Finding the share of Mo replaced by W that gives TiMo3Ge8 (Pm) the wanted lattice parameter c

At which share of Mo replaced by W does the lattice parameter c of TiMo3Ge8 (Pm) reach 8.6610 Å, within 0.0020 Å? I answer this question with PET-MAD-S 1.6 calculations in UPET 0.3.1. I can only run the calculation at the following settings: 0, 33.3, 66.7 and 100 %.

At 0 % the calculation gives 8.6926 Å. At the extreme setting I started from, the result was too high. With just one direction left open, 66.7 % is next, and it gives 8.6616 Å. That is close enough to the target of 8.6610 Å, and I stop after two runs.